## Searching crystals with the cubic perovskite structure that contain hydrogen for a chosen band gap

We search among 11 crystals with the cubic perovskite structure that contain hydrogen for one with a band gap of 1.03 eV. A difference of 0.10 eV is allowed. Each candidate is calculated in turn with PBEsol in Quantum ESPRESSO. For each candidate, earlier calculations provide the mean nearest-neighbour distance. The following table collects them.

\begin{tabular}{lr}
\hline
candidate & mean nearest-neighbour distance (Å) \\
\hline
NaHgH3 & 2.13 \\
CaCuH3 & 1.93 \\
CaNiH3 & 1.88 \\
CsCdH3 & 2.29 \\
CaLiH3 & 1.94 \\
CsSrH3 & 2.60 \\
KMgH3 & 2.15 \\
CsBaH3 & 2.77 \\
CsCaH3 & 2.46 \\
BaLiH3 & 2.14 \\
CaFeH3 & 1.87 \\
\hline
\end{tabular}

We choose the next candidate with a rule from earlier results. For crystals with the cubic perovskite structure that contain hydrogen, the band gap is mostly larger when the mean nearest-neighbour distance is larger.

The search begins with CaCuH3, which gives 0.00 eV. The value is below the target. Next comes BaLiH3, whose mean nearest-neighbour distance is larger at 2.14 Å. The result is 2.07 eV. The straight line through the last two results reaches the target at a mean nearest-neighbour distance of about 2.03 Å, and CaLiH3 (1.94 Å) is closest among those left. It gives 1.06 eV. With this crystal the search is complete.